**Crystals of space group Cmcm: picking one by its minimum direct gap**

We search 13 crystals of space group Cmcm for a minimum direct gap of 6.4 eV, within 0.2 eV, calculating one candidate at a time with HSE06@PBE in GPAW. Before these calculations, we relax the crystal structures with a different method, r2SCAN.

We start with what we have, the mean atomic mass of every candidate:

| candidate | mean atomic mass (u) |
|---|---|
| Na2SeO4 | 26.99 |
| Al2O3 | 20.39 |
| Si3Sn | 50.74 |
| SrHfO3 | 62.82 |
| CsAuO | 115.29 |
| CsLuCdSe3 | 109.53 |
| CaSeO4 | 30.51 |
| CsYHgSe3 | 109.89 |
| Hf3N2O3 | 76.44 |
| RbHO | 34.16 |
| KAuSe | 105.01 |
| AgPbI3 | 139.15 |
| CaSO4 | 22.69 |

If we look at earlier results for crystals of space group Cmcm, a higher mean atomic mass mostly comes with a smaller minimum direct gap. We choose the next candidate with that in mind.

We try Si3Sn first and find 1.0 eV.

Since we're below the target, we try Al2O3, with its lower mean atomic mass of 20.39 u. It gives 6.6 eV.

That matches what we want, so this crystal is our answer.